# Finding the right pressure for a target lattice parameter c of MgSnTeSe (P-6m2)

Using r2SCAN+rVV10 in VASP, we search for the pressure that gives MgSnTeSe (P-6m2) a lattice parameter c of 16.1514 Å, within a tolerance of 0.0200 Å. Only the settings 0, 0.5, 1 and 1.5 GPa can actually be computed here.

A first run at 0 GPa comes out at 16.3177 Å.
We are too high at the moment. Recall that pressure usually shortens the lattice parameters. Following that, we try 0.5 GPa next, which gives 16.1586 Å.
That is within the tolerance, so the search ends here after two runs.